Problem: find one of 11 crystals of space group I-4 with a Young's modulus of 36.7 GPa, allowing 4.0 GPa. Calculations use PET-MAD-S 1.6 in UPET, one candidate at a time.

For each candidate, the volume per atom from earlier calculations is:

```
candidate   volume per atom (Å³)
Mg2GeSnP4                  23.66
BeAg2GeS4                  19.81
ScAl2InN4                  12.54
MgHg4S5                    25.44
Al2CuAgSe4                 23.07
CdAg2SiSe4                 25.75
YV2InO8                    11.39
AlGaAg2Se4                 24.73
LiZnPTe4                   31.49
InCuSn2P4                  23.44
GaAg2BS4                   18.83
```

Earlier results for crystals of space group I-4 show that those with a larger volume per atom mostly have a lower Young's modulus. This guides the choice of the next candidate.

1. Start with GaAg2BS4. The result is 50.9 GPa.
2. The value exceeds the target, so the choice moves to a larger volume per atom. BeAg2GeS4 (19.81 Å³) gives 59.6 GPa.
3. The rule of thumb fails for BeAg2GeS4: its result is further from the target. The volume per atom does not account for everything, so the search goes on. Since the value is too high, a larger volume per atom is needed. Al2CuAgSe4 has 23.07 Å³ and gives 58.8 GPa.
4. This result is too high. A crystal with a larger volume per atom is tried next. That is MgHg4S5, with a volume per atom of 25.44 Å³. It gives 37.0 GPa.

Since this agrees with the target 36.7 GPa, the crystal sought has been found.